The pressure is sought at which the lattice parameter c of ReW2MoS8 (P-6m2) comes to 23.9646 Å, to within 0.0300 Å. Runs use rev-vdW-DF2 with CP2K. The entries for this crystal cover 0, 0.5, 1, 1.5 and 2 GPa and no other settings.

A first calculation at 0 GPa yields 24.5231 Å. The last result is too high. As pressure usually shortens the lattice parameters, the next candidate is 0.5 GPa, whose run gives 24.3611 Å. The last two results, joined by a straight line, point to about 1.72 GPa. At 1.5 GPa, the nearest setting, the result is 24.0963 Å. A linear estimate through the last two points gives about 2.00 GPa, so the next run is at 2 GPa. It yields 23.9850 Å. With this run the target of 23.9646 Å is reached within the tolerance, after four runs in all.

All runs described above are listed below in the order in which they were made.

```
pressure (GPa)    c (Å)
0               24.5231
0.5             24.3611
1.5             24.0963
2               23.9850
```